The task is to find which of 12 crystals of space group P-1 reaches a transverse speed of sound of 3.66 km/s ±0.10 km/s. Candidates are run one by one with MACE-MPA-0 in MACE. Earlier calculations give the volume per atom of each candidate:

| candidate | volume per atom (Å³) |
|---|---|
| Pb8Te6SeS | 33.7 |
| HfSi2GeO8 | 9.4 |
| CaMg5W2O12 | 11.4 |
| CsKTl2O2 | 27.2 |
| ZrSi2GeO8 | 9.6 |
| MgZnH4Se2O10 | 11.3 |
| Ba2ZrHfAg4O8 | 18.7 |
| Ba3Sn2B6O16 | 13.0 |
| Al2AgAu | 17.3 |
| BaSrCu2O4 | 15.9 |
| TiSi2GeO8 | 9.0 |
| MgGe2O5 | 10.5 |

The choice uses a trend from earlier results for crystals of space group P-1: where the volume per atom is larger, the transverse speed of sound is mostly lower.

The first candidate is CsKTl2O2, with a transverse speed of sound of 1.21 km/s. As the value fell short of the target, Ba3Sn2B6O16, whose volume per atom is smaller at 13.0 Å³, was calculated next and gave 2.62 km/s. Fell short. Next, TiSi2GeO8, whose volume per atom is smaller at 9.0 Å³, gives 5.80 km/s. A linear estimate from the last two points gives a volume per atom of about 11.7 Å³. CaMg5W2O12 (11.4 Å³) is nearest and gives 3.59 km/s. This crystal fits, so the search stops.